Which of 10 crystals that contain magnesium has a minimum direct gap of 4.524 eV, within 0.100 eV? The minimum direct gap is computed one candidate at a time with PBE+D3 in GPAW. Geometries come from an earlier relaxation with PBE+D3(BJ).

For all candidates the mean atomic mass is known already:

| candidate | structure | mean atomic mass (u) |
|---|---|---|
| CaMgCl4 | P2/m | 34.36 |
| Mg2SnBr6 | C2/m | 71.86 |
| MgHgS10 | C2/m | 45.46 |
| MgSn5O6 | P4mm | 59.49 |
| MgZnH4O4 | P2/m | 15.77 |
| MgSn3O4 | Cm | 55.55 |
| MgH2O2 | P-3m1 | 11.66 |
| MgZnCl4 | C2/m | 38.58 |
| MgZnH4O4 | C2/m | 15.77 |
| MgSnO2 | Cm | 43.75 |

Among crystals that contain magnesium, those with a higher mean atomic mass have mostly had a smaller minimum direct gap in earlier results. That guides which candidate to try.

1. I started with MgSn3O4. Its minimum direct gap comes out as 1.353 eV.
2. Fell short. Next, MgZnH4O4 (P2/m), whose mean atomic mass is lower at 15.77 u, gives 3.254 eV.
3. As the value fell short of the target, MgH2O2, whose mean atomic mass is lower at 11.66 u, was calculated next and gave 4.584 eV.

So this one matches 4.524 eV, and the search ends here.